## Finding the pressure that gives ZnTe (zinc blende) a chosen minimum direct gap

Our task is to find the pressure that brings the minimum direct gap of ZnTe (zinc blende) to 2.51 eV, within 0.02 eV. Each trial is a calculation with HSE06@PBE, run in GPAW. The atomic positions and cell shapes had already been relaxed with PBEsol. The present calculations start from those structures. The choice is restricted. Runs are possible at 0, 1, 2, 3 and 4 GPa, and not at values in between.

The first run, at 0 GPa, gives 2.21 eV. The opening run, at one extreme of the settings, fell short of the target. Because of this, only settings on one side are left. We try 1 GPa next and obtain 2.31 eV. A straight line through the last two runs reaches the target at about 3.0 GPa. The nearest available setting is 3 GPa, which gives 2.50 eV. This meets the target of 2.51 eV within the tolerance. The search took three runs.